I tried to identify which of 12 crystals of space group Fd-3m has a formation energy matching −0.29 eV/atom within 0.05 eV/atom. For this I ran PBE calculations in the unnamed code, one candidate at a time. From earlier calculations, I already knew the mean nearest-neighbour distance of each candidate. These values are listed here:

| candidate | mean nearest-neighbour distance (Å) |
|---|---|
| MnO2 | 1.919 |
| NaSb | 3.323 |
| NaIn | 3.233 |
| MnTe2 | 2.691 |
| Nb2C | 2.186 |
| MnS2 | 2.340 |
| Fe3O4 | 1.978 |
| CoNiSi4 | 2.315 |
| ScInN2 | 2.286 |
| In3O4 | 2.227 |
| MnSe2 | 2.480 |
| NaAu | 2.990 |

For crystals of space group Fd-3m, earlier results suggest that the formation energy is mostly higher when the mean nearest-neighbour distance is larger. I used this rule to pick candidates.

I started with NaIn, which gave −0.15 eV/atom. Because the result was too high, I looked for a smaller mean nearest-neighbour distance and chose NaAu at 2.990 Å. I got −0.29 eV/atom. This crystal matches the target of −0.29 eV/atom within the tolerance, which ended my search.